Out of 9 crystals that contain bismuth, one with a density of 4.3 g/cm³ is wanted, within 0.1 g/cm³. The density of each candidate is calculated separately, with PET-OMat-S+D3(BJ) in UPET 0.3.1. Each candidate's mean atomic mass is already available and is shown in the table below.

| candidate | structure | mean atomic mass (u) |
|---|---|---|
| Bi3SbTe6 | R-3m | 151.4 |
| BiSbTe2S | C2/m | 123.6 |
| Li7BiO6 | R3 | 25.3 |
| Bi2As2Te3Se3 | Cm | 118.8 |
| Bi4Te3S3 | Cm | 131.5 |
| Bi3SbS4Br4 | Pm | 99.7 |
| Ba2BiSbO6 | Fm-3m | 70.1 |
| BiSbTe3 | P2_1/m | 142.7 |
| BiSb3S6 | R3m | 76.7 |

Since earlier results for crystals that contain bismuth mostly pair a higher mean atomic mass with a higher density, the mean atomic mass of each candidate serves as a guide to its density. Starting with Bi4Te3S3, the calculated density is 7.4 g/cm³. That is too high. A candidate with a lower mean atomic mass is needed, so Li7BiO6 (25.3 u) comes next and gives 4.3 g/cm³. With this result, the search for a crystal near 4.3 g/cm³ is complete.